Which of 10 crystals of space group Cm that contain arsenic has a band gap of 1.863 eV, within 0.040 eV? We calculate the band gap with PBE0 in VASP 6.6.1, one candidate at a time. The structures used here were relaxed beforehand with PBE, another method. Each candidate's mean atomic mass is known in advance and appears in the table.

| candidate | mean atomic mass (u) |
|---|---|
| Ti2Tl2AsPSe10 | 87.51 |
| Al2Ga2AsP3 | 45.16 |
| Al6Sb2As3P | 55.10 |
| Al6SbAs3P2 | 47.53 |
| Ga6SbAsP4 | 61.58 |
| Al2GaInAsP3 | 50.79 |
| Al3SbAs2 | 58.76 |
| AlIn4AsP4 | 68.51 |
| Al6SbAsP4 | 40.21 |
| Cs4Sb3As3 | 112.17 |

A useful pattern from earlier results: among crystals of space group Cm that contain arsenic, a higher mean atomic mass mostly comes with a smaller band gap. We will use this as a guide.

We start with Al2Ga2AsP3. The calculation gives 2.805 eV. Too high. The next candidate should have a higher mean atomic mass, so we take Cs4Sb3As3, at 112.17 u, and get 1.480 eV. A linear estimate from the last two results suggests a mean atomic mass of about 92.80 u. Among the crystals still left, Ti2Tl2AsPSe10 is nearest, at 87.51 u. Its result is 2.342 eV. The search is now finished, and it has not found the crystal we were after. From the rule behind the search and the values computed so far, the mean atomic mass should fall between 87.51 u and 112.17 u. Checking the remaining candidates shows that none of them is in this range. The nearest result came from Cs4Sb3As3, at 1.480 eV.